# InAs (zinc blende): finding the thickness of a film with (110) faces that gives the wanted ionisation energy

The question here is which thickness of a film with (110) faces gives InAs (zinc blende) an ionisation energy of 4.726 eV, within 0.010 eV. I calculated it with PBE in GPAW 26.7.0. The only settings available for runs are 4.4, 8.8, 13.1 and 17.5 Å.

First run: 8.8 Å, result 4.812 eV. Too high so far. With only one point the direction is unclear, so the second run is at 17.5 Å, giving 4.729 eV. That is within the tolerance, so the search ends here.